This problem asks for the biaxial strain in the (001) plane that brings the density of TaWMo2 (P2/m) to 14.09 g/cm³, within 0.03 g/cm³. Each run is a revPBE calculation in SIESTA 5.4.2. The settings for which runs can be made are limited to -2, -1, 0, +1 and +2 %. Values between or beyond these cannot be calculated.

The search begins at 0 %, where the result is 13.93 g/cm³. It is known that stretching a crystal usually lowers its density. As the value so far is too low, the next setting lies on the side this indicates, and the run at -2 % gives 14.22 g/cm³. Drawing a straight line through the last two points puts the target near -1.1 %. The next run is therefore made at -1 %, the nearest available setting, and gives 14.08 g/cm³. This is within the tolerance, and the search ends here.